Which of 9 films that contain indium has an ionisation energy of 4.941 eV, within 0.060 eV? This was determined by calculating the ionisation energy of one candidate at a time in SIESTA 5.4.2 with LDA. Geometries were taken from a previous relaxation with PBEsol.

For each candidate, band gap is already known from earlier calculations and is listed here:

```
candidate          crystal structure    film  band gap (eV)
In3Sb2As(11-20)                 P3m1   9.0 Å            0.8
Sc2AlInN4(11-20)                R-3m   4.7 Å            0.4
TaInO4(001)                     P2/c  10.3 Å            2.6
AlGa2In2P5(11-20)                R3m   7.9 Å            1.2
AlIn2Sb3(11-20)                 P3m1   4.5 Å            1.2
Al2InSbAs2(100)                 Imm2   4.2 Å            1.5
AlGaInSb3(010)                  Imm2   8.9 Å            0.6
InTlSe2(101)                  I4/mcm  10.4 Å            1.2
MgGaInO4(11-20)                  R3m   8.4 Å            1.8
```

Earlier results for films that contain indium indicate that those with a larger band gap mostly have a higher ionisation energy, and the choice was guided by this.

1. Starting with Sc2AlInN4(11-20), a value of 3.934 eV is found.
2. As the result is below the target, AlIn2Sb3(11-20) was chosen next for its larger band gap (1.2 eV). This gives 4.988 eV.

This crystal is thus the one that was sought, found after two runs.